# Searching crystals of space group I-42m for a target minimum direct gap

This search covers 10 crystals of space group I-42m. The goal is a minimum direct gap of 2.52 eV, within 0.08 eV. Each candidate is calculated in turn with r2SCAN in GPAW. The structures used here come from an earlier relaxation with PBEsol.

Each candidate has a known mean atomic mass. These values are listed here.

```
candidate,mean atomic mass (u)
SrTi2PbO6,48.7
Zr2HfTiO8,44.7
LaYAl2O6,37.8
Rb2ScInSe4,80.8
NaTi2BiO6,42.4
Rb2GaInSe4,83.9
BaHfAl2O6,46.6
TiCu4S4,47.8
BaZrAl2O6,37.9
MgZn3Te4,91.4
```

Candidates are chosen with one trend in mind. In earlier results for crystals of space group I-42m, those with a higher mean atomic mass mostly show a smaller minimum direct gap. The search starts with Rb2ScInSe4. The result is 2.80 eV. The value is too high. The next crystal, MgZn3Te4, has a higher mean atomic mass of 91.4 u. The result is 2.07 eV. The last two results, joined by a straight line, suggest a mean atomic mass of about 84.9 u. Rb2GaInSe4 is nearest among those left, at 83.9 u. It gives 2.53 eV. The result is within the tolerance of the target. This crystal is the answer, found after three runs.